Which of 8 crystals of two elements has a minimum direct gap of 4.54 eV, within 0.20 eV? The minimum direct gap is calculated with r2SCAN in VASP, one candidate at a time. Structures were relaxed beforehand with LDA.

Before starting, the mean atomic mass of each crystal is available, as follows.

```
candidate          mean atomic mass (u)
RuGe (P2_13)                         87
K3Bi (P6_3/mmc)                      82
SnC (zinc blende)                    65
Ta2O5 (C2/m)                         63
CsCl (CsCl type)                     84
Ba3Si2 (P4_32_12)                    94
Si3N4 (P6_3/m)                       20
InSb (wurtzite)                     118
```

Guide for the search: among crystals of two elements, the mean atomic mass and the minimum direct gap have mostly moved in opposite directions in earlier results, a higher mean atomic mass going with a smaller minimum direct gap. The first crystal calculated is SnC, giving 1.16 eV. Too low, so next a crystal with a lower mean atomic mass: Si3N4 (mean atomic mass 20 u), which gives 5.24 eV. Result above target. Next candidate Ta2O5, whose mean atomic mass of 63 u is higher. It gives 2.56 eV. Search closed without a match. Going by the results so far and the rule used to guide the search, the crystal sought should have a mean atomic mass between 20 u and 63 u, but none of the untried candidates falls in that range. Closest result: Si3N4, at 5.24 eV.